# The pressure at which Pd2Si (Pnnm) attains a specified density of states near the Fermi level

At which pressure does the density of states near the Fermi level of Pd2Si (Pnnm) reach 0.406 states/eV per atom, within 0.002 states/eV per atom? This is determined here through r2SCAN calculations in VASP. The admissible settings are limited to 0, 5, 10 and 15 GPa.

The search begins at 15 GPa, which gives 0.299 states/eV per atom.

An extreme setting was used for the first run, and the resulting value fell short of the target. The remaining settings all lie on one side of it. Of these, 5 GPa came next and gave 0.405 states/eV per atom. The target is thereby reached within the tolerance, which ends the search after a total of two runs.